This search seeks the shear strain between [1-100] and [0001] for which Ga3As2P (P3m1) has a minimum direct gap of 0.79 eV, with a tolerance of 0.01 eV. Each run is a PBEsol calculation performed in GPAW 26.7.0. Within this study, a crystal can be evaluated at 0, +1.12, +2.25 and +3.38 % only.

The first run, at 0 %, gives 0.81 eV.

The first run lay at the limit of the available settings, and its value is too high. Of the settings left, +1.12 % is taken next. The result is 0.79 eV.

This is within the tolerance around the target, and no further runs are needed. The search required two runs in total.